The following question is considered: at which biaxial strain in the (100) plane is a volume per atom of 11.07 Å³ obtained for Sc2AlInN4 (I-4m2), within 0.02 Å³? It is answered by calculations with PET-MAD-S 1.6 in UPET. The settings open to calculation are restricted to -0.8, 0, +0.8 and +1.6 %.

The starting point is 0 %, for which 10.97 Å³ is found. Because the current result is too low and stretching a crystal usually gives it more volume, the search proceeds to +1.6 %. The value found there is 11.20 Å³.

A straight line through the last two runs reaches the target at about +0.70 %. The nearest available setting is +0.8 %, which gives 11.08 Å³. Since this falls within the tolerance, the search is complete, three runs having been made.